## Which of the crystals that contain ruthenium has the wanted minimum optical phonon frequency

Problem: which of 8 crystals that contain ruthenium has a minimum optical phonon frequency of 133.34 cm⁻¹, to within 2.00 cm⁻¹? We calculate the minimum optical phonon frequency with AM05 in VASP, one candidate at a time. The table lists the mean atomic mass of the candidates, which is known in advance.

\begin{tabular}{lrr}
\hline
candidate & structure & mean atomic mass (u) \\
\hline
Al3Ru2 & P-3m1 & 56.6 \\
NbAlRu2 & P4/mmm & 80.5 \\
TiRu2Mo & P4/mmm & 86.5 \\
TiTaRu2 & P4/mmm & 107.7 \\
TiAlRuW & F-43m & 89.9 \\
Al2Ru & Fddd & 51.7 \\
TaNbRu2 & P4/mmm & 119.0 \\
RuSi2 & fluorite & 52.4 \\
\hline
\end{tabular}

Previous results for crystals that contain ruthenium indicate that the minimum optical phonon frequency is mostly lower when the mean atomic mass is higher. That helps us choose among the candidates. The first candidate is Al3Ru2, and its minimum optical phonon frequency comes out as 156.13 cm⁻¹. That is too high, so the next candidate has a higher mean atomic mass: NbAlRu2, with 80.5 u. It gives 160.37 cm⁻¹. Against the expected trend, NbAlRu2 takes us further from the target. The mean atomic mass alone does not decide the outcome, and we go on. Because the last result was too high, TiAlRuW, with a higher mean atomic mass of 89.9 u, was calculated next and gave 58.74 cm⁻¹. From the last two results, a linear estimate gives a mean atomic mass of about 83.0 u. Among the crystals not yet calculated, TiRu2Mo is closest with 86.5 u. Its result is 134.70 cm⁻¹. That makes it the crystal we set out to find.